We set out to find which strain along [100] under uniaxial stress gives ZrPtSe4 (P2/m) a volume per atom of 22.00 Å³, within 0.03 Å³, by calculating with PBE+D3(BJ) in the unnamed code. The choice is limited, as the calculations can be carried out only at -1.5, 0, +1.5 and +3 %.

The first run, at +1.5 %, gives 22.42 Å³. At this point the value is too high. It is well established that stretching a crystal usually gives it more volume, so −1.5 % is the sensible next step. It gives 22.00 Å³. That is within the tolerance, so the search stops here.